Find the pressure for which the band gap of NbVO5 (Cm) equals 1.538 eV, within 0.007 eV. The calculations use PBEsol and run in VASP 6.6.1. The runs can be done at 0, 4, 8, 12 and 16 GPa. No other settings are possible.

The first run is at 0 GPa. It gives 1.603 eV. The first run used a setting at one end of the range, and its value is too high. Only settings on one side remain. The next run uses 8 GPa. It gives 1.500 eV. A linear estimate from the last two runs gives about 5.0 GPa. The nearest available setting is 4 GPa. There we get 1.537 eV. This meets the target of 1.538 eV within the tolerance. The search took three runs.